At which biaxial strain in the (10-10) plane does the mean nearest-neighbour distance of MgZnO2 (R3m) attain 1.9597 Å, within a tolerance of 0.0007 Å? This question is addressed by PBEsol calculations in VASP 6.6.1. In the present work, only the settings -2.25, -1.5, -0.75 and 0 % were accessible to calculation.

The search starts at 0 % and returns 1.9695 Å. The current value is too high. As stretching a crystal usually moves its atoms apart, the appropriate next setting is −0.75 %, for which the calculation returned 1.9643 Å. The straight line through the preceding two runs meets the target at roughly −1.41 %. At the nearest available setting, −1.5 %, the result is 1.9595 Å. The result agrees with the target of 1.9597 Å within the tolerance, which concludes the search.

All runs described above are collected in the table below, in chronological order.

| strain (%) | mean nearest-neighbour distance (Å) |
|---|---|
| 0 | 1.9695 |
| −0.75 | 1.9643 |
| −1.5 | 1.9595 |